Tuning the mean nearest-neighbour distance of NiCu2Sn (Pm) through the strain along [100] under uniaxial stress

The question was which strain along [100] under uniaxial stress brings the mean nearest-neighbour distance of NiCu2Sn (Pm) to 2.6194 Å, give or take 0.0005 Å. I answered it with MACE-MPA-0 runs in MACE. We can only run it at -1, -0.5, 0, +0.5 and +1 %.

I began with a run at 0 %. It came out at 2.6156 Å. So far the value is too low. Since stretching a crystal usually moves its atoms apart, the next setting should be +1 %. It gives 2.6191 Å. So +1 % does it, with 2.6191 Å. In total I needed two runs.